The question here is which of 11 films with (110) faces that contain silicon has a surface energy of 2.20 J/m², within 0.05 J/m². We calculate the surface energy for one candidate at a time with PBE in VASP. Earlier calculations give the mean nearest-neighbour distance for each candidate:

```
candidate      crystal structure    film  mean nearest-neighbour distance (Å)
SnSiO4(110)             I4_1/amd   4.6 Å                                 1.75
VNiSi(110)          half-Heusler   5.8 Å                                 2.32
AlW2Si3(110)                P4mm   9.1 Å                                 2.58
TiVSi4(110)                 F222   6.1 Å                                 2.46
ZnSiP2(110)                I-42d  13.4 Å                                 2.27
CoRuSi2(110)              P4/mmm   4.1 Å                                 2.39
CoMoSi(110)         half-Heusler   7.8 Å                                 2.32
CoSi(110)              CsCl type   5.9 Å                                 2.37
Y2Si2O7(110)                C2/m  16.3 Å                                 1.75
CoPdSiGe(110)               P4mm   9.3 Å                                 2.37
NiMoSi(110)         half-Heusler   7.9 Å                                 2.38
```

To choose among the candidates, we lean on earlier results for films with (110) faces that contain silicon. In those, a larger mean nearest-neighbour distance mostly came with a higher surface energy.

Starting with CoRuSi2(110), we get 1.37 J/m².

The result is below the target, so we move to a larger mean nearest-neighbour distance and try AlW2Si3(110), at 2.58 Å. It gives 2.20 J/m².

This crystal meets the target of 2.20 J/m² within the tolerance, and the search ends.